The question addressed here is at which share of N replaced by B the lattice parameter c of Ti3CN2 (P-3m1) comes to 7.415 Å within 0.006 Å. Calculations with r2SCAN in the unnamed plane-wave code provide the answer. Calculations are available only at the settings 0, 5.56, 12.5 and 25 %.

The opening run is made at 0 % and gives 7.385 Å.

The value from the first run, made at the end of the available range, is too low. The search accordingly moves to the settings that remain on one side, beginning with 12.5 %, which gives 7.418 Å.

This value lies within the tolerance of the target, so the search stops here.

Interpolation between the runs places a value of exactly 7.415 Å at about 11.36 %.